# Matching a required surface energy within a set of films with (11-20) faces

The question considered is which of 12 films with (11-20) faces reaches a surface energy of 0.90 J/m², with a tolerance of 0.09 J/m². The surface energy is computed candidate by candidate, with PET-MAD-S 1.6 in UPET.

The table below lists, for each candidate, the mean nearest-neighbour distance obtained in earlier calculations.

| candidate | crystal structure | film | mean nearest-neighbour distance (Å) |
|---|---|---|---|
| InBAsN(11-20) | R3m | 6.9 Å | 1.775 |
| Zn5Se2S3(11-20) | R3m | 5.8 Å | 2.309 |
| WSi2(11-20) | P6_222 | 3.1 Å | 2.420 |
| ZrTiN2(11-20) | P-6m2 | 9.1 Å | 2.102 |
| MgCdTeS(11-20) | P3m1 | 6.5 Å | 2.508 |
| TiTa3C3(11-20) | R3m | 6.1 Å | 2.057 |
| Zn2HgTe2Se(11-20) | P3m1 | 4.3 Å | 2.530 |
| AlIn4As4P(11-20) | R3m | 6.4 Å | 2.543 |
| VWCN(11-20) | R3m | 4.6 Å | 2.007 |
| Nb2CN(11-20) | P3m1 | 6.6 Å | 2.007 |
| GePbC(11-20) | P-3m1 | 3.9 Å | 1.965 |
| Pb2TeS(11-20) | R-3m | 6.5 Å | 2.876 |

For films with (11-20) faces, earlier results indicate that mean nearest-neighbour distance and surface energy mostly move in opposite directions. Candidates with a larger mean nearest-neighbour distance are therefore expected to have a lower surface energy.

1. Calculated first, MgCdTeS(11-20) has a surface energy of 0.35 J/m².
2. This result is too low. A crystal with a smaller mean nearest-neighbour distance is therefore next. This is Zn5Se2S3(11-20), with a mean nearest-neighbour distance of 2.309 Å. It gives 0.50 J/m².
3. On a straight line through the last two points, the target corresponds to a mean nearest-neighbour distance of approximately 1.778 Å. The nearest remaining crystal, InBAsN(11-20) (1.775 Å), gives 0.84 J/m².

The result is close enough to 0.90 J/m², so this is the crystal that was looked for. The search took three runs.